Here the question is which of 13 crystals of space group I4mm gives a maximum zone-centre phonon frequency without LO shift of 187.01 cm⁻¹. A deviation of 20.00 cm⁻¹ is allowed. The maximum zone-centre phonon frequency without LO shift is calculated candidate by candidate, using PET-OMat-S in UPET 0.3.1. The table below shows the known mean atomic mass of each candidate.

```
candidate   mean atomic mass (u)
AlWMo                      102.3
MgPb2Te2Se                 128.8
Sc2AlIn2N5                  41.7
GaIn6As2P5                  76.0
GaAuSn                     128.5
AlCoCu                      49.8
BaFe2AsP                    71.0
NaYVO4                      32.4
SrRhGe3                     81.7
TiWSe5                      89.5
Ni6SbS2                     59.8
VAlMo                       58.0
SnPb2Se2S                  120.5
```

Earlier results for crystals of space group I4mm show a trend. Those with a higher mean atomic mass mostly have a lower maximum zone-centre phonon frequency without LO shift. This guides the choice.

The search begins with TiWSe5. The maximum zone-centre phonon frequency without LO shift is 295.27 cm⁻¹. The value is too high. The next crystal, AlWMo, has a higher mean atomic mass: 102.3 u. It gives 326.22 cm⁻¹. This step went the wrong way. AlWMo was chosen for its mean atomic mass, but the result moved away. The mean atomic mass alone does not decide. The search continues. Since the value is above the target, the next choice is GaAuSn, whose mean atomic mass is higher at 128.5 u. The result is 128.13 cm⁻¹. The last two results define a straight line. That line meets the target at a mean atomic mass near 120.7 u. So SnPb2Se2S is next, at 120.5 u. It yields 169.89 cm⁻¹. The value lies within the tolerance. The crystal we wanted has been found.